**Which of the crystals of space group P1 has the volume per atom we want**

You wanted to know which of the 13 crystals of space group P1 has a volume per atom of 20.8 Å³, within 0.6 Å³. Since the volume per atom has to be calculated for one candidate at a time, I ran them one after another with PBEsol in VASP.

I started from the known mean atomic mass of each candidate, listed in the table below.

```
candidate      mean atomic mass (u)
SiCO4                          17.3
ZrCdAu6Se4S2                  126.1
Ge3SnSe2S6                     57.2
Si3Sn                          50.7
La2YScBe4O10                   33.8
Cd4SiGe3As4P4                  69.9
AlIn4SbAsP3                    77.6
Zn2Pb2SbAsP2                  100.5
GeCO4                          24.8
ZnCd3SeS3                      72.2
Si2SnS2O4                      33.7
ZnHgSnSeS3                     80.0
ZnCu2SnTe3S                    90.8
```

For crystals of space group P1, earlier results show the mean atomic mass and volume per atom mostly rise together: where the mean atomic mass is higher, the volume per atom is mostly larger as well. That guided the choice. For La2YScBe4O10, the first one I calculated, the result was 10.7 Å³. The value fell short, so I went on to ZnCu2SnTe3S, whose mean atomic mass of 90.8 u is higher. It came out at 25.6 Å³. On a straight line through the previous two points the target falls at a mean atomic mass of about 72.4 u. Taking the nearest candidate left, ZnCd3SeS3 (72.2 u), gave 24.1 Å³. That is too high, so next I took a crystal with a lower mean atomic mass: Si3Sn, whose mean atomic mass is 50.7 u. It gave 20.7 Å³. That matches 20.8 Å³, so this crystal is the one the search was after.